Among 13 crystals with the wurtzite structure, one with a maximum zone-centre phonon frequency without LO shift of 153 cm⁻¹, within 10 cm⁻¹, is sought. Calculations use SevenNet-0 in SevenNet, for one candidate at a time.

Earlier calculations provide the bulk modulus for each candidate, as listed in the table.

| candidate | bulk modulus (GPa) |
|---|---|
| GaAs | 58.22 |
| InAs | 39.79 |
| CdSe | 44.39 |
| MgSe | 47.23 |
| ZnTe | 42.56 |
| ZnSe | 57.56 |
| InSb | 37.19 |
| InP | 56.70 |
| ZnS | 69.81 |
| InN | 113.83 |
| MgS | 52.36 |
| ZnO | 133.99 |
| CdO | 87.42 |

Among crystals with the wurtzite structure, earlier results link a higher bulk modulus to a higher maximum zone-centre phonon frequency without LO shift in most cases. This guides the search.

First comes CdO. Its result is 419 cm⁻¹.

This is too high. So a crystal with a lower bulk modulus is next: InSb, with a bulk modulus of 37.19 GPa. It gives 154 cm⁻¹.

This meets the target of 153 cm⁻¹, so the search ends here.